We want the shear strain between [110] and [001] that brings the minimum direct gap of SrTiO3 (cubic perovskite) to 3.69 eV, with a tolerance of 0.01 eV. To find it, we run calculations with RS-DDH in VASP 6.6.1 at several settings. Keep in mind that the geometries come from an earlier relaxation with r2SCAN. The available settings are limited to 0, +1.12, +2.25 and +3.38 %.

The first run, at 0 %, gives 3.85 eV. We began at one end of the range and got a value above the target. The search can only continue in one direction now. Trying +2.25 % gives 3.75 eV. A linear estimate from the last two runs puts the target at roughly +3.6 %. The nearest setting we can use is +3.38 %, which gives 3.69 eV. That is within the tolerance of the target, so no further runs are needed.